The maximum zone-centre phonon frequency without LO shift was to come to 254 cm⁻¹, within 10 cm⁻¹, for one of 17 crystals that contain platinum. The candidates were calculated singly with PBEsol in the unnamed plane-wave code.

Each candidate's mean nearest-neighbour distance, known from previous calculations, is shown in the table below.

```
candidate    structure  mean nearest-neighbour distance (Å)
PtRhRu2           P4mm                                 2.65
AlNiAgPt         F-43m                                 2.63
TiAgPtRu         F-43m                                 2.69
Ta2PtW          P4/mmm                                 2.78
Al2PtRh           C2/m                                 2.58
MnPt3       Cu3Au type                                 2.74
Cu2AgPt           P4mm                                 2.54
Al5PtW2         P4/mmm                                 2.71
Cu3AgPt2          P3m1                                 2.59
Al3CuPt           P3m1                                 2.48
CoPtSi2         Pmc2_1                                 2.29
TiCu4Pt          F-43m                                 2.50
Hf2AlPt2Sb       I-42d                                 2.66
ZnAgPt2           Pmmm                                 2.71
CoPt2Rh           C2/m                                 2.66
PtSnO2            R-3m                                 2.06
PtIrMo6           Pm-3                                 2.54
```

Among crystals that contain platinum, earlier results had shown that the maximum zone-centre phonon frequency without LO shift was mostly lower where the mean nearest-neighbour distance was larger. The candidates were picked with this in mind.

1. First, CoPt2Rh was calculated: 232 cm⁻¹.
2. Too low, so the search moved to a smaller mean nearest-neighbour distance, choosing AlNiAgPt at 2.63 Å. It gave 246 cm⁻¹.

This was the crystal that was sought, and the search stopped after two runs.